Matching a wanted band gap among crystals that contain germanium

We have 10 crystals that contain germanium and want one with a band gap of 1.85 eV, give or take 0.10 eV. Each candidate gets its own AM05 calculation in Quantum ESPRESSO. From earlier calculations, the mean nearest-neighbour distance of each candidate is known. The values are as follows.

| candidate | structure | mean nearest-neighbour distance (Å) |
|---|---|---|
| Mg2GeO4 | spinel | 1.87 |
| ZnCdGe2O6 | R3 | 1.93 |
| Si5GeN8 | F-43m | 1.84 |
| Ca6SiGeO2 | P4/mmm | 2.53 |
| V3Ge | Pm-3n | 2.42 |
| BaGeO3 | Amm2 | 1.96 |
| GeSn | zinc blende | 2.65 |
| LaAl2Ge2 | P-3m1 | 2.66 |
| Rb2PtGe2 | P-3m1 | 2.76 |
| GeSnO4 | Cmmm | 1.93 |

In earlier results for crystals that contain germanium, candidates whose mean nearest-neighbour distance is larger mostly have a band gap that is smaller. This guides which one the search tries. We begin with V3Ge, which gives 0.00 eV. The result falls short. The next candidate, Mg2GeO4, has a smaller mean nearest-neighbour distance of 1.87 Å and yields 3.18 eV. Since the value lies above the target, we choose BaGeO3 for its larger mean nearest-neighbour distance, 1.96 Å. Its result is 1.11 eV. That is too low, so we pick a crystal with a smaller mean nearest-neighbour distance: ZnCdGe2O6, with 1.93 Å. It gives 1.86 eV. That matches the target of 1.85 eV, and the search ends after four runs.